Finding a target band gap among sheets that contain bromine

You wanted to know which of the 8 sheets that contain bromine has a band gap of 2.959 eV, within 0.090 eV. Since the band gap has to be calculated for one candidate at a time, I ran them one after another with LDA in VASP. The following table gives the mean nearest-neighbour distance of all the candidates, as found in earlier calculations.

```
candidate                     form  mean nearest-neighbour distance (Å)
BiSBr                 single layer                                2.807
Sb2IBrO2              single layer                                2.548
CdBr2      turned 180°, Br over Cd                                2.743
Nb3Br8                single layer                                2.586
CrCoS2Br2             single layer                                2.299
HgBr2                 single layer                                2.612
Cd2I2BrCl             single layer                                2.755
TiBrN                 single layer                                2.174
```

In earlier results for sheets that contain bromine, the ones with a larger mean nearest-neighbour distance mostly have a larger band gap too, so I picked candidates with that in mind.

To begin with I took TiBrN, which gave 0.460 eV. This was too low, which called for a larger mean nearest-neighbour distance. I chose CdBr2 at 2.743 Å, and the result was 2.966 eV. That makes this crystal the one being looked for, and the search stops here.